There are 10 crystals that contain aluminium to choose from. We look for one with an elastic constant C12 of 106.11 GPa, within 5.00 GPa. The elastic constant C12 is calculated with PET-OMat-S in UPET 0.3.1, one candidate at a time. We start from known values. The table shows the volume per atom of each candidate, taken from earlier calculations.

\begin{tabular}{lr}
\hline
candidate & volume per atom (Å³) \\
\hline
Nb6AlPt (Pm-3) & 17.7 \\
Al2NiAgSn2 (P-6m2) & 19.8 \\
V2AlFe3 (P4/mmm) & 11.8 \\
AlGaNi2 (Heusler) & 12.1 \\
Al4NiIrRu2 (R-3m) & 13.2 \\
Zr3Ti2Al (R32) & 20.1 \\
MnAl2FePt4 (R-3m) & 14.7 \\
AlGa2BN4 (R3m) & 10.0 \\
Ti6CrAlC4 (P-6m2) & 12.4 \\
AlW2N (P6\_3/mmc) & 12.9 \\
\hline
\end{tabular}

The choice is guided by earlier results for crystals that contain aluminium. In those, the volume per atom and the elastic constant C12 mostly move in opposite directions. A larger volume per atom therefore points to a lower elastic constant C12.

We begin with MnAl2FePt4, which gives 174.44 GPa.

We are above the target. Next is Al2NiAgSn2, with a larger volume per atom of 19.8 Å³. Its result is 86.45 GPa.

A linear estimate from the last two results points to a volume per atom near 18.7 Å³. The closest remaining candidate is Nb6AlPt (17.7 Å³). The result is 104.71 GPa.

This crystal meets the tolerance. The search ends after three runs.